The strain along [100] under uniaxial stress at which the band gap of Ga2SnTe (I-42d) reaches 0.54 eV, within 0.01 eV, is sought by calculations with HSE06 in VASP. The crystal structures had been relaxed beforehand with r2SCAN. No settings other than -1.5, 0, +1.5 and +3 % were considered in the runs.

A first run at +3 % gives 0.46 eV. Since the value at the extreme setting was already too low, the search is limited to the settings on one side. 0 % is tried next and gives 0.61 eV. Linear estimation from the last two results gives about +1.4 %. At +1.5 %, the nearest setting available, 0.54 eV is obtained. The target is thus met within the tolerance after three runs.